At which share of As replaced by P does the mean nearest-neighbour distance of TaVSi2As2 (P4mm) reach 2.520 Å, within 0.004 Å? This is answered by calculations with PBEsol in the unnamed code. Within this protocol, a run can be made at each of 0, 25, 50, 75 and 100 %, and at no setting outside this list.

Run 1 is made at 0 %. It gives 2.546 Å. The value obtained at the extreme setting used first is too high. This leaves only the settings on one side to be examined, beginning with 50 %, for which the calculation gives 2.510 Å. From the last two results a linear estimate of 36 % follows. The nearest available setting to this is 25 %, which gives 2.528 Å. The target of 2.520 Å is bracketed by the neighbouring settings 25 % and 50 %, but it is reached by neither of them within the tolerance. The smaller deviation belongs to 25 %, with 2.528 Å. Drawing a straight line between the two results, the target would lie at about 36 %.

All runs of this procedure are summarised in the following table, in chronological order.

| share replaced (%) | mean nearest-neighbour distance (Å) |
|---|---|
| 0 | 2.546 |
| 50 | 2.510 |
| 25 | 2.528 |